Among 10 crystals that contain lanthanum, one with an elastic constant C13 of 25.27 GPa (within 3.00 GPa) is sought. Candidates are calculated one after the other with PBEsol in VASP.

From earlier calculations, formation energy is available for every candidate and is given in the table below.

```
candidate   structure  formation energy (eV/atom)
LaY           WC type                       0.045
LaN          P6_3/mmc                      −1.363
NaLi2LaSb2      P-3m1                      −0.839
La2MnCdO6         R-3                      −2.570
La2CdSiO6         R-3                      −2.858
LaB2C2         P4/mbm                      −0.478
KLaO2            R-3m                      −2.726
LaFe2P2        I4/mmm                      −1.090
LaCuO2       P6_3/mmc                      −2.358
La2Br3Cl3         P-6                      −2.350
```

For crystals that contain lanthanum, earlier results show that a higher formation energy mostly goes with a lower elastic constant C13. This was used to guide the choice. La2Br3Cl3 was calculated first and gives 29.93 GPa. As the result is above the target, LaN was chosen next for its higher formation energy (−1.363 eV/atom). This gives 70.89 GPa. Contrary to the rule of thumb, LaN moved the result away from the target. Formation energy alone does not decide the outcome, and the search goes on. To bring the result down, LaB2C2 was tried, having a higher formation energy of −0.478 eV/atom. It gives 57.99 GPa. The value is too high. A candidate with a higher formation energy, LaY at 0.045 eV/atom, was calculated next and yields 23.94 GPa. The result lies within tolerance, so this is the crystal being searched for.